# Screening crystals that contain phosphorus for a given minimum direct gap

This search runs through 11 crystals that contain phosphorus one at a time, calculating the minimum direct gap with HSEsol in VASP 6.6.1, until one gives 1.04 eV within 0.06 eV. The geometries had been relaxed with PBE before the present calculations. For each candidate, the mean atomic mass is known in advance. The table lists it.

| candidate | mean atomic mass (u) |
|---|---|
| AlB2P3 (P3m1) | 23.59 |
| Li5ZrP3 (C2/c) | 24.32 |
| GaP (wurtzite) | 50.35 |
| AlSb4P5 (R3m) | 66.89 |
| Al2SbP (P3m1) | 51.67 |
| ZnGeP2 (I-42d) | 49.99 |
| B2PN (R3m) | 16.65 |
| AlBP2 (P-4m2) | 24.93 |
| NaCaIn3P4 (P-43m) | 59.05 |
| AlIn3P4 (P-43m) | 61.92 |
| Ga4SbAsP2 (Cm) | 67.19 |

The choice of the next candidate follows a trend from earlier results for crystals that contain phosphorus: where the mean atomic mass is higher, the minimum direct gap is mostly smaller. The search starts with B2PN, which gives 2.27 eV. The result exceeds the target. Next comes NaCaIn3P4, whose mean atomic mass is higher at 59.05 u. Result: 1.07 eV. The crystal meets the criterion, so no further candidate is needed. Total: two runs.